Which of 13 crystals of space group I-4 has a band gap of 1.611 eV, within 0.100 eV? The band gap is calculated with LDA in the unnamed plane-wave code, one candidate at a time. The table lists the volume per atom for each candidate, taken from earlier calculations.

```json
[
  {"candidate": "ZnCu2GeSe4", "volume per atom (Å³)": 20.69},
  {"candidate": "HfSi5N8", "volume per atom (Å³)": 10.25},
  {"candidate": "BiPS4", "volume per atom (Å³)": 22.57},
  {"candidate": "TiSnS4", "volume per atom (Å³)": 23.62},
  {"candidate": "Al2GaInN4", "volume per atom (Å³)": 11.49},
  {"candidate": "SrCaZrTiO6", "volume per atom (Å³)": 11.98},
  {"candidate": "Hf5GeN8", "volume per atom (Å³)": 12.40},
  {"candidate": "GeSn5N8", "volume per atom (Å³)": 13.74},
  {"candidate": "Mg2SiGeAs4", "volume per atom (Å³)": 23.30},
  {"candidate": "ZrSi5N8", "volume per atom (Å³)": 10.30},
  {"candidate": "ScPO4", "volume per atom (Å³)": 21.18},
  {"candidate": "Ca2WMoO8", "volume per atom (Å³)": 12.17},
  {"candidate": "InPS4", "volume per atom (Å³)": 22.58}
]
```

For crystals of space group I-4, earlier results show that the band gap is mostly smaller when the volume per atom is larger, so the next candidate is chosen with that in mind. ZrSi5N8 comes first. Its band gap is 3.309 eV. The result is too high. Next is GeSn5N8, whose volume per atom is larger at 13.74 Å³, and it gives 0.477 eV. A linear estimate puts the target near a volume per atom of 12.36 Å³, so Hf5GeN8, the nearest remaining at 12.40 Å³, comes next. The result is 1.628 eV. Hf5GeN8 gives 1.628 eV, close enough to 1.611 eV, after three runs in all.